The biaxial strain in the plane normal to [111] at which PbSe (rock salt) reaches a target minimum direct gap

For PbSe (rock salt), the biaxial strain in the plane normal to [111] is to be found at which the minimum direct gap comes to 0.61 eV ± 0.01 eV. Each setting is calculated with r2SCAN in the unnamed code. Within this protocol, a run can be made at each of -2.5, -2.08, -1.67, -1.25, -0.83, -0.42 and 0 %, and at no setting outside this list.

We begin at 0 %, which yields 0.67 eV. The value obtained at the extreme setting used first is too high. This leaves only the settings on one side to be examined, beginning with −0.83 %, for which the calculation gives 0.63 eV. Assuming a straight-line dependence through the last two runs, the target would be met at about −1.24 %. At −1.25 %, the nearest available setting, the result is 0.61 eV. That is within the tolerance, and no further run is needed.

The table below lists all runs described above, in the order in which they were carried out.

| strain (%) | minimum direct gap (eV) |
|---|---|
| 0 | 0.67 |
| −0.83 | 0.63 |
| −1.25 | 0.61 |